## Finding the pressure at which MgZn2O3 (P6_3mc) reaches a target lattice parameter a

The goal is a lattice parameter a of 3.211 Å for MgZn2O3 (P6_3mc), within 0.003 Å, by adjusting the pressure. The runs below were done with rSCAN in GPAW. Only the following settings can be run: 0, 3, 6 and 12 GPa.

A first run at 0 GPa comes out at 3.246 Å. The value so far is too high. Since pressure usually shortens the lattice parameters, the next setting to try is 3 GPa, which gives 3.227 Å.

Fitting a straight line to the last two runs gives roughly 5.5 GPa. Taking the nearest available setting, 6 GPa, the result is 3.209 Å. At 6 GPa the result, 3.209 Å, is close enough to 3.211 Å, so the search ends after three runs.